MgI2 (CdI2 type): the biaxial strain in the (0001) plane is sought at which the volume per atom equals 33.42 Å³ within 0.10 Å³. Runs use PBE+D3(BJ) in VASP. Runs are available only at -2, -1, 0, +1 and +2 %.

Starting at -1 %, the calculation gives 32.98 Å³.
Current result: too low. Because stretching a crystal usually gives it more volume, the search moves to +1 %. Result: 33.94 Å³.
From a straight line through the two latest results, the target is expected near -0.1 %. At 0 %, the nearest setting available, the result is 33.46 Å³.
The target is 33.42 Å³, and this result is within tolerance. The search ends after three runs.